# Pressure needed to reach a target band gap for SiO2 (Cc)

For SiO2 (Cc), runs with r2SCAN in GPAW search for the pressure that brings the band gap to 6.51 eV, within 0.02 eV. Geometries come from an earlier relaxation with PBEsol. Runs are possible only at 0, 2, 4 and 6 GPa.

With 0 GPa as the starting point, the value is 6.29 eV. Too low: that was the outcome of the first run, made at the end of the available range. With the search now confined to one side, 4 GPa is tried next and gives 6.65 eV. A straight line through the last two runs reaches the target at about 2.4 GPa. The nearest available setting, 2 GPa, gives 6.51 eV. This falls within the tolerance, so the search for 6.51 eV ends with three runs.